## Search among crystals that contain cadmium for a set effective electron mass

We search 13 crystals that contain cadmium for an effective electron mass of 0.06 mₑ, allowing 0.01 mₑ. The effective electron mass of each candidate is computed separately with rev-vdW-DF2 in CP2K 2026.2. The table lists the minimum direct gap for each candidate, taken from earlier calculations.

| candidate | minimum direct gap (eV) |
|---|---|
| ZnCd3Te4 (P3m1) | 0.43 |
| BaCdTeO (Cmcm) | 0.77 |
| CdPSe3 (R-3) | 1.23 |
| Zn3CdTe4 (P-43m) | 0.83 |
| Cd3TeSeS (Imm2) | 0.31 |
| CdPbS2 (P-4m2) | 1.27 |
| Zn3CdS4 (P-43m) | 1.55 |
| Cd2SeS (P-4m2) | 0.57 |
| CdPb4Te4Se (R3m) | 0.72 |
| Cd2Pb2SeS3 (P3m1) | 1.54 |
| AlGaCdS4 (I-4) | 2.27 |
| Cd4SiGeO8 (P2/m) | 0.63 |
| CdF2 (fluorite) | 3.38 |

Among crystals that contain cadmium, a larger minimum direct gap has mostly gone with a larger effective electron mass in earlier results, and the search uses this as a guide.

First, CdPb4Te4Se: the result is 0.17 mₑ. This is too high, so the next candidate has a smaller minimum direct gap: Cd3TeSeS, with 0.31 eV. It gives 0.04 mₑ. Linear estimate from the last two results: a minimum direct gap of about 0.37 eV. The nearest remaining candidate, ZnCd3Te4 at 0.43 eV, gives 0.04 mₑ. Too low. The next choice is Cd2SeS, whose minimum direct gap of 0.57 eV is larger, and its result is 0.07 mₑ. That meets the target of 0.06 mₑ within the tolerance. The search ends here, after four runs.